## Searching crystals that contain selenium for a target effective hole mass

Among 10 crystals that contain selenium, we look for an effective hole mass of 0.20 mₑ within 0.05 mₑ. Candidates are run one after another with PBE in the unnamed code. Below, each candidate is listed with its minimum direct gap from earlier calculations.

```
candidate           minimum direct gap (eV)
Zn5HgSe2S4 (Cm)                        0.81
ZnPbTeSe (P3m1)                        0.94
AlGaAg2Se4 (I-4)                       0.65
CdHgPb3Se5 (Imm2)                      0.98
MgPb2Te2Se (P-3m1)                     0.77
Cd5SeS4 (R3m)                          0.68
AlGaIn2Se6 (Cm)                        0.85
Ti3Se2O4 (C2)                          1.39
Mg2ZnCdSe4 (Cm)                        1.52
CaMg2HgSe4 (R3m)                       1.03
```

The choice is guided by earlier results for crystals that contain selenium: where the minimum direct gap is larger, the effective hole mass is mostly larger as well.

We start with Zn5HgSe2S4, which gives 0.35 mₑ.

The value lies above the target. Next is MgPb2Te2Se, whose minimum direct gap of 0.77 eV is smaller, and it gives 0.18 mₑ.

Here the search ends, since this is the crystal that was looked for.